**Finding the pressure that gives K3AuO (Pm-3m) the wanted mean nearest-neighbour distance**

Using MACE-MPA-0 in MACE, we look for the pressure at which K3AuO (Pm-3m) has a mean nearest-neighbour distance of 2.851 Å, give or take 0.007 Å. The workflow supports runs at 0, 1.5, 3 and 4.5 GPa and at no other settings.

Our first run is at 1.5 GPa and gives 2.793 Å. With the value too low at this point, the physics helps: pressure usually brings the atoms closer together. Following that, the next setting is 0 GPa, which gave 2.853 Å. That falls within the tolerance, which finishes the search after two runs. If we interpolate between the runs, the value of exactly 2.851 Å lies at about 0.05 GPa.